Which of 8 crystals that contain sodium has a maximum zone-centre phonon frequency without LO shift of 696 cm⁻¹, within 20 cm⁻¹? I calculated the maximum zone-centre phonon frequency without LO shift with PET-MAD-S 1.6+D3(BJ) in UPET, one candidate at a time.

For each candidate, the volume per atom is already known from earlier calculations. I collect these values in the following table.

```
candidate,volume per atom (Å³)
NaLiZrMoO6 (R3),11.521
NaLiSb2F12 (R-3m),16.117
NaTaO3 (R-3),12.552
K5NaS3 (P-62m),30.983
NaAsF4 (R-3m),12.445
NaGaTeS (R3m),28.912
CsNa2CuTe2 (P4mm),35.541
CsNa2ScF6 (I4/m),18.136
```

For crystals that contain sodium, earlier results indicate that a larger volume per atom mostly goes with a smaller value of maximum zone-centre phonon frequency without LO shift, and I chose the candidates with this in mind.

My first calculation was for NaTaO3. The result is 772 cm⁻¹. That is too high, so I turned next to a crystal with a larger volume per atom: NaLiSb2F12, whose volume per atom is 16.117 Å³. It gives 709 cm⁻¹. I therefore take this crystal as the answer to the search, after two runs in total.